This section traces a search for the pressure at which the density of Al6Sb2P3N (P3m1) equals 3.453 g/cm³, within 0.010 g/cm³, based on PET-OMAD-S calculations performed in UPET. No settings other than 0, 1.5, 3, 4.5 and 6 GPa were considered in the runs.

We begin at 0 GPa, where the calculation yields 3.358 g/cm³.

The current value is too low, and the physics offers a clear guide here: pressure raises the density. Following this, the search turns to 3 GPa, where the value is 3.486 g/cm³.

Because the target falls between the results at 0 GPa and 3 GPa, the next choice is 1.5 GPa, lying in between, which returns 3.424 g/cm³.

The search ends without a suitable setting. The target, 3.453 g/cm³, falls between the results for 1.5 GPa and 3 GPa, two adjacent settings, and neither lies within the tolerance. The nearer result is that of 1.5 GPa, at 3.424 g/cm³. Interpolating linearly between them suggests the target would be reached near 2.2 GPa.